For LuTaO4 (P-4m2), the pressure is sought at which the density equals 11.041 g/cm³ to within 0.040 g/cm³. The calculations use PBE in CP2K. The runs are restricted to the settings 0, 5, 10 and 15 GPa. Intermediate values cannot be computed.

The first run, at 0 GPa, gives 10.234 g/cm³. As pressure raises the density, and the present result is too low, the setting 10 GPa lies on the appropriate side. Its run gives 10.781 g/cm³. A linear estimate through the two latest runs gives about 14.8 GPa. The run at the nearest setting, 15 GPa, yields 11.015 g/cm³. The target is 11.041 g/cm³, and this result falls within the tolerance. The search ends after three runs.